We want to find, among 10 crystals that contain calcium, one with an effective hole mass of 0.40 mₑ give or take 0.04 mₑ. Each candidate is calculated in turn using VASP with TASK. The geometries going into these calculations come from a prior relaxation with HSE06.

The table below lists the band gap of each candidate, taken from earlier calculations.

```json
[
  {"candidate": "Ca2Pb2BiSbS (I4mm)", "band gap (eV)": 1.2},
  {"candidate": "Ca6SeS5 (P-62m)", "band gap (eV)": 3.9},
  {"candidate": "CaAg2S2 (P-3m1)", "band gap (eV)": 2.0},
  {"candidate": "CaF2 (fluorite)", "band gap (eV)": 10.5},
  {"candidate": "Ca2GeO4 (I4/mmm)", "band gap (eV)": 5.0},
  {"candidate": "CaMg2S3 (P-3m1)", "band gap (eV)": 4.1},
  {"candidate": "Ca2Mg4Se3S3 (P2/m)", "band gap (eV)": 3.9},
  {"candidate": "Ca2Mg4Se3S3 (P2/c)", "band gap (eV)": 3.7},
  {"candidate": "CaMg2Se3 (P-3m1)", "band gap (eV)": 3.8},
  {"candidate": "BaCa2PbBiSbS (I4mm)", "band gap (eV)": 1.1}
]
```

Among crystals that contain calcium, a larger band gap has mostly gone with a larger effective hole mass in earlier results, and the search uses this to choose candidates. Our first calculation is for CaMg2S3, with a result of 0.60 mₑ. The result is above the target. Next is Ca2Mg4Se3S3 (P2/c), whose band gap is smaller at 3.7 eV, and it comes out at 0.59 mₑ. We need to come down, so we try CaAg2S2, whose band gap of 2.0 eV is smaller. The calculation gives 0.59 mₑ. Too high, so we pick a candidate with a smaller band gap. BaCa2PbBiSbS has 1.1 eV and gives 0.39 mₑ. The result lies within the tolerance, which makes this crystal the answer.